## Finding the pressure that gives SnS2 (Fd-3m) the wanted band gap

Task: find the pressure at which the band gap of SnS2 (Fd-3m) reaches 1.085 eV, within 0.006 eV. We answer this with LDA calculations in FLEUR. Before these calculations, the structures were relaxed with a different method, HSE06. Pick the setting from this list: 0, 1, 2 and 3 GPa. Other values cannot be run.

The first run is at 3 GPa. It gives 0.956 eV. Our first run took an end setting. The value came out too low. So we can only move in one direction. We try 2 GPa and get 1.001 eV.

A straight line through the last two runs reaches the target at about 0.1 GPa. The nearest available setting is 0 GPa. It gives 1.084 eV. This is close enough to 1.085 eV. We stop after three runs.